# A crystal with a set bulk modulus, sought among crystals of space group P-4m2

Among 11 crystals of space group P-4m2, one with a bulk modulus of 62 GPa, within 3 GPa, is to be found. Candidates are calculated one at a time with r2SCAN+D3(BJ) in VASP 6.6.1.

Earlier calculations give the following values of mean nearest-neighbour distance for the candidates.

| candidate | mean nearest-neighbour distance (Å) |
|---|---|
| Mg2SeS | 2.4753 |
| InBN2 | 1.7793 |
| CdHgS2 | 2.5410 |
| Ga2SbAs | 2.5167 |
| Al3GaSb2P2 | 2.4798 |
| Cd2TeS | 2.6313 |
| HgCdSe2 | 2.6502 |
| Al2SbAs | 2.5246 |
| B2SbAs | 2.1389 |
| In2AsP | 2.5747 |
| Ga2AsP | 2.3835 |

Earlier results for crystals of space group P-4m2 show that those with a larger mean nearest-neighbour distance mostly have a lower bulk modulus. This was used to guide the choice. The search starts with Ga2AsP, for which a bulk modulus of 80 GPa is obtained. Too high. Next comes Al3GaSb2P2, whose mean nearest-neighbour distance is larger (2.4798 Å). Result: 73 GPa. A straight line through the last two points meets the target at a mean nearest-neighbour distance of about 2.6311 Å. Cd2TeS is taken as nearest, at 2.6313 Å, and gives 51 GPa. The last two results, joined by a straight line, point to a mean nearest-neighbour distance of about 2.5556 Å. Nearest among those left is CdHgS2 (2.5410 Å), which gives 62 GPa. The crystal sought has been found.